**Tuning the volume per atom of OsSe2 (Pa-3) by biaxial strain in the (001) plane**

The aim was to find the biaxial strain in the (001) plane at which OsSe2 (Pa-3) attained a volume per atom of 17.2 Å³ within 0.1 Å³. Calculations were performed with PBEsol in VASP. Only the settings -3.6, -2.4, -1.2 and 0 % were available for the calculations.

The starting point was 0 %, with a result of 17.5 Å³.

The value obtained so far was too high. Since stretching a crystal usually gives it more volume, the search moved to −2.4 %, which gave 16.8 Å³.

Drawing a straight line through the last two points gave an estimate of about −1.0 %. The nearest available setting was −1.2 %, which gave 17.2 Å³.

The result was accordingly accepted as matching the target of 17.2 Å³, and the search was stopped.